The question was which pressure gave Si2N2O (Cmc2_1) a lattice parameter c of 4.819 Å, within 0.010 Å. It was answered with calculations using PET-OMAD-S in UPET 0.3.1. The set of settings at which runs could be made was restricted to 0, 4, 8 and 16 GPa.

The first run, at 0 GPa, gave 4.868 Å. The current value was too high, and pressure usually shortens the lattice parameters. Accordingly, 8 GPa was chosen as the next setting. Its run gave 4.765 Å. A linear estimate from the last two runs put the target at about 3.8 GPa, so the next run was made at the nearest available setting, 4 GPa. It gave 4.815 Å. This value was accepted as within the tolerance, which ended the search.